We search 11 crystals of 5 elements for one with a formation energy of -1.8888 eV/atom within 0.0300 eV/atom, calculating formation energy with PBE+D3(BJ) in VASP for one candidate at a time. For guidance, the already known mean atomic mass of the candidates is tabulated below.

```
candidate               mean atomic mass (u)
Ga3In9Te2Se9S (P31m)                    93.4
ZrHf3Te4Se2S2 (Cm)                     113.3
Li2TaNbP2Cl2 (P-6m2)                    52.6
Hf2WMoSe3S5 (Pm)                        86.2
Sr2CaFe2Sb2O8 (I4/mmm)                  46.6
Hf2TiSnSe4S4 (Cm)                       80.6
Pt4Sn4Te7SeS8 (P3m1)                   103.5
Ta2PdTeSeS4 (Cm)                        89.2
NbW2MoSe4S4 (P-6m2)                     83.4
Hf3Sn3TeSe5S6 (P31m)                    89.2
LiInBiSb7Te14 (Pm)                     123.7
```

The selection is guided by earlier results for crystals of 5 elements: in these, mean atomic mass and formation energy mostly increase together. The first calculation, for ZrHf3Te4Se2S2, yields -1.1560 eV/atom. The next candidate, Hf2TiSnSe4S4, has a lower mean atomic mass of 80.6 u, chosen because the last result was too high. Its result is -1.1324 eV/atom. The value for Hf2TiSnSe4S4 does not follow the expected dependence on mean atomic mass. The search proceeds with the remaining candidates. The next candidate, Sr2CaFe2Sb2O8, has a lower mean atomic mass of 46.6 u, chosen because the last result was too high. Its result is -1.8728 eV/atom. As this result lies within tolerance of the target value, this crystal is the one sought.